The task is to find the biaxial strain in the (0001) plane at which AlN (wurtzite) has a band gap of 5.66 eV, to within 0.02 eV. The calculations use G0W0@PBE in VASP. All structures were first relaxed with PBEsol. Only then were the listed properties calculated, with a different method. The data set covers the settings -2, -1, 0, +1 and +2 % and no others.

Run one is made at 0 %. It gives 5.72 eV. Since the result is too high and a single run gives no direction, the next calculation is at -2 %. The result is 6.15 eV. The direction was wrong. A run on the opposite side, at +2 %, gives 5.30 eV. With the target bracketed by the runs at 0 % and +2 %, the next setting is +1 %, between them. This gives 5.66 eV. That result is close enough to the target of 5.66 eV, and no further runs are needed.